# Search among crystals of space group Cm for a target effective electron mass

Among 12 crystals of space group Cm, one with an effective electron mass of 0.09 mₑ is sought. The tolerance is 0.02 mₑ. Calculations use PBEsol in VASP and cover one candidate per run. Input data: the minimum direct gap of each candidate, from earlier calculations.

```
candidate    minimum direct gap (eV)
ScGa2In3P6                      0.95
Y2AlGaAs4                       0.60
KYCd2Cl8                        3.14
Al2In3As3P2                     0.81
B6Sb5As                         1.04
Mg3SeS2                         2.88
La3ScO6                         3.63
Mg3Zn5O8                        1.45
Ga5Sb2AsP2                      0.33
Zn5Te3Se2                       1.02
KPH2SO3                         4.70
Si4PbC5                         1.04
```

For crystals of space group Cm, earlier results link the minimum direct gap to the effective electron mass. A larger minimum direct gap mostly means a larger effective electron mass. Candidates are chosen accordingly.

Run 1: ScGa2In3P6. Result: 0.12 mₑ.

Since the value is too high, Y2AlGaAs4 follows. Its minimum direct gap of 0.60 eV is smaller. The calculation gives 0.09 mₑ.

This crystal matches the target of 0.09 mₑ. The search is complete after two runs.